# Finding a crystal with a given Young's modulus among crystals of space group P6_3/mmc

The task is to pick, from 14 crystals of space group P6_3/mmc, one with a Young's modulus of 219.7 GPa, allowing 6.0 GPa either way. The Young's modulus of each candidate is calculated with PBE in VASP 6.6.1, one at a time.

Earlier calculations already give the mean nearest-neighbour distance of each candidate, as listed in the following table.

\begin{tabular}{lr}
\hline
candidate & mean nearest-neighbour distance (Å) \\
\hline
Li2S & 2.4757 \\
Na3Sb & 3.1357 \\
ScN & 2.1543 \\
NaHgSb & 3.0600 \\
MgO & 2.0306 \\
GaAuO2 & 2.0474 \\
Zn2In2O5 & 2.0433 \\
NaBr & 2.9169 \\
NaNbS2 & 2.5894 \\
TiGe & 2.5322 \\
Li3P & 2.4731 \\
ScSb & 2.9005 \\
BaLiPdH3 & 2.0397 \\
YAlO3 & 1.9463 \\
\hline
\end{tabular}

To choose among the candidates, we relied on a trend seen in earlier results for crystals of space group P6_3/mmc: a larger mean nearest-neighbour distance mostly goes with a lower Young's modulus.

1. First we calculate Zn2In2O5, which gives 117.1 GPa.
2. Since we are below the target, we look for a smaller mean nearest-neighbour distance. For YAlO3 it is 1.9463 Å, and the result is 216.1 GPa.

This crystal fulfils the target of 219.7 GPa. It is the one we were looking for, found after two runs.